This search looks for the strain along [100] under uniaxial stress that brings the density of Ga2In6Te7S (Amm2) to 5.727 g/cm³, with a tolerance of 0.005 g/cm³, using PET-OMat-S calculations run in UPET. We were able to run the calculations at -2, -1, 0, +1 and +2 %, and at no other settings.

At −2 %, the starting point, the result is 5.782 g/cm³. With the value too high, the choice of the next setting follows from the fact that stretching a crystal usually lowers its density. Accordingly, 0 % is tried next, and it yields 5.728 g/cm³. The result is close enough to the target of 5.727 g/cm³, and the search stops after two runs.